**Selecting from crystals that contain gallium by effective hole mass**

Using VASP with PBE, we go through 9 crystals that contain gallium, one at a time, to find an effective hole mass of 1.49 mₑ within 0.05 mₑ. We took structures that had already been relaxed with LDA.

Here is the band gap of each candidate, as found in earlier calculations.

| candidate | structure | band gap (eV) |
|---|---|---|
| Al4GaInN6 | P3m1 | 1.6 |
| BeGaAgS3 | P-1 | 2.1 |
| ScGaInN3 | C2/m | 1.5 |
| Sc2AlGaIn2N6 | C2 | 2.3 |
| AlGaO3 | R3c | 4.2 |
| Sc2AlGa3N6 | C2/m | 2.1 |
| AlGaSbAs | P3m1 | 0.4 |
| Ga2AsP | P3m1 | 0.8 |
| Ga2BP3 | Cc | 1.1 |

Earlier results give us a hint for crystals that contain gallium. Those whose band gap is larger mostly have an effective hole mass that is larger, so we pick candidates with that in mind.

Our first calculation is for AlGaSbAs, and it gives an effective hole mass of 0.15 mₑ. Too low. We move to AlGaO3, whose band gap is larger at 4.2 eV, and get 1.49 mₑ. That lies close enough to 1.49 mₑ, so this is the crystal the search was meant to find.